The task: find the share of S replaced by Se at which Zn2Cd2HgS5 (Cm) has a lattice parameter a of 13.919 Å, to within 0.030 Å. Each run is a PBE calculation in VASP 6.6.1. Only the settings 0, 20, 60, 80 and 100 % are available for runs.

A first run at 0 % gives 13.429 Å. The first result, taken at an end of the range, was too low. That leaves settings on one side only, so we go on with 20 %, which yields 13.585 Å. A linear estimate from the last two runs points to about 63 %, so we run at 60 %, the closest setting, and get 13.738 Å. The step helped but was too short. Continuing to 80 % gives 13.938 Å. The result is within the tolerance, so no more runs are needed. The search took four runs. For exactly 13.919 Å, interpolation between the runs gives about 78.1 %.